Which pressure brings the lattice parameter a of TiPt3Si4 (Pm) to 5.5676 Å, give or take 0.0020 Å? The answer comes from PBE calculations in CP2K. At present, the runs are limited to 0, 1.5, 3, 4.5 and 6 GPa.

The search opens with a run at 0 GPa, which gives 5.5808 Å.

So far the result is too high, and pressure usually shortens the lattice parameters. This points to 1.5 GPa as the next setting. It gives 5.5681 Å.

That result is close enough to 5.5676 Å, and the search stops after two runs.